### Selecting one of the crystals that contain indium by its maximum zone-centre phonon frequency without LO shift

In this section, 10 crystals that contain indium were searched for one with a maximum zone-centre phonon frequency without LO shift of 405.1 cm⁻¹ to within 7.0 cm⁻¹. The runs were made one after another with GFN1-xTB in tblite 0.8.0. The table below lists the volume per atom of the candidates, taken from earlier calculations.

```
candidate,structure,volume per atom (Å³)
Ga2In2BiAs3,P3m1,28.39
Ga5InAs5P,Cm,23.90
Al3GaInAs5,R3m,22.95
In3TlAs4,P3m1,28.79
Al2Ga5InP8,Cm,22.50
In5SbAs3P,R3m,28.92
Ga2InAs3,Imm2,24.40
In8As5P3,Amm2,27.46
Al5InP6,Pmm2,22.32
In4SbAs2P,Cm,28.40
```

Among crystals that contain indium, a larger volume per atom had mostly gone with a lower maximum zone-centre phonon frequency without LO shift in earlier results. The choice of candidates followed this trend.

A first calculation, for Ga2In2BiAs3, gave a maximum zone-centre phonon frequency without LO shift of 230.1 cm⁻¹. This was too low, so a crystal with a smaller volume per atom was taken next: Al5InP6, whose volume per atom was 22.32 Å³. It gave 400.5 cm⁻¹. With this, the crystal in question had been found, and the search concluded.